## Setting the volume per atom of NaCuS (P4/nmm) through the biaxial strain in the (001) plane

For NaCuS (P4/nmm), the aim is to find the biaxial strain in the (001) plane at which the volume per atom becomes 16.602 Å³, within 0.040 Å³. This was done with PBEsol, using VASP. I should say that runs are possible at 0, +1, +2 and +3 % and at nothing in between.

The first setting tried was 0 %, and it gave 16.313 Å³.
The value so far is too low. Since stretching a crystal usually gives it more volume, the next setting belongs on the side that corrects this, so I tried +1 %, which gives 16.500 Å³.
The linear estimate from the two latest runs is about +1.5 %. At +2 %, the nearest setting available, the result was 16.686 Å³.
The two neighbouring settings +1 % and +2 % give results on either side of 16.602 Å³, and neither is within the tolerance. The better of them is +2 %, with 16.686 Å³. A straight line between the two results meets the target at about +1.5 %, which falls between the available settings.